We sought the biaxial strain in the (001) plane at which the strain normal to the plane of CoSi2 (fluorite) reaches -0.568 %, within 0.100 %, using revPBE calculations in VASP. Runs can be carried out only at -1, -0.5, +0.5 and +1 %, with no intermediate settings.

The first run, at -0.5 %, gives 0.625 %.

It is known that a crystal that is stretched in a plane usually gets thinner across it. As the value reached so far is too high, the search moves to the side this points to, where +0.5 % gives -0.597 %.

This agrees with the target of -0.568 % within the tolerance, and the search therefore ends here.